Among crystals of space group P6/mmm: which crystal has the mean nearest-neighbour distance we need

We have 13 crystals of space group P6/mmm to choose from. We want one with a mean nearest-neighbour distance of 2.006 Å, give or take 0.040 Å. Each candidate is calculated in turn with r2SCAN in VASP. The table below gives the known mean atomic mass of each candidate.

| candidate | mean atomic mass (u) |
|---|---|
| TiB2 | 23.2 |
| AlB2 | 16.2 |
| NaZn3Al | 49.2 |
| BaAs2 | 95.7 |
| ScNi5 | 56.4 |
| LiPt3B | 120.6 |
| NbP2 | 51.6 |
| Cd2Bi | 144.6 |
| KAs4IO6 | 46.8 |
| LuCu5 | 82.1 |
| WSi2 | 80.0 |
| TiNbB4 | 30.7 |
| Ca2PtGe3 | 82.2 |

We can lean on earlier results for crystals of space group P6/mmm. In those, crystals with a higher mean atomic mass mostly had a larger mean nearest-neighbour distance. The choice follows this trend.

The first candidate is Cd2Bi. Its mean nearest-neighbour distance comes out as 3.049 Å. Too high. The next candidate should have a lower mean atomic mass. We choose TiNbB4, whose mean atomic mass is 30.7 u, and get 1.983 Å. It meets the target within the tolerance. We have found our crystal.